Among 9 crystals of space group P2/m that contain oxygen, I wanted to find one with a band gap of 1.0 eV, allowing 0.1 eV. Rather than calculating all of them, I computed the band gap with PBE in CP2K for one candidate after another.

Earlier calculations provide the formation energy of every candidate, and I collect them here.

```
candidate   formation energy (eV/atom)
NaLaZrTiO6                     -3.0582
Zr2HfGeO8                      -2.9231
Y4PClO4                        -3.0506
WMoTeO9                        -1.4036
VZn4AlO8                       -1.8157
Y4AsClO4                       -3.0187
Y4SbClO4                       -2.8991
TaVO5                          -2.4930
KLaZrTiO6                      -3.0623
```

Among crystals of space group P2/m that contain oxygen, a higher formation energy has mostly gone together with a smaller band gap in earlier results, and I let this guide my choice. I began with KLaZrTiO6, for which the band gap comes out as 2.1 eV. The result is above the target. Moving to a higher formation energy, I took TaVO5, at -2.4930 eV/atom, which gives 1.0 eV. That matches the target of 1.0 eV, and the search among the crystals is complete.